**Looking for a target density among crystals of space group P-62m**

So we have 10 crystals of space group P-62m to pick from. Target density: 7.7 g/cm³, tolerance 0.2 g/cm³. Calculations are PBE in VASP, one crystal at a time. What we know going in is the mean atomic mass of every candidate:

```
candidate	mean atomic mass (u)
PdGe3	81
ZrH5	16
InSe5	85
TlPdIr	168
HfH5	31
Mg2ZnO3	27
GaBi2Sb3S	126
TiH5	9
GaAs5	74
Ca4As3	55
```

In crystals of space group P-62m, earlier results link the two. A higher mean atomic mass mostly means a higher density. We let that steer the choice.

1. For GaAs5, the density is 6.0 g/cm³. That's our starting point.
2. That's below the target. We go for a higher mean atomic mass: InSe5, with 85 u. Result: 5.9 g/cm³.
3. With InSe5 we drifted away from the target. So there's more to it than the mean atomic mass. Let's continue. Since the value is too low, I chose GaBi2Sb3S, with a mean atomic mass of 126 u, which is higher. The result is 7.7 g/cm³.

That does it. The value for GaBi2Sb3S is 7.7 g/cm³, within range of 7.7 g/cm³.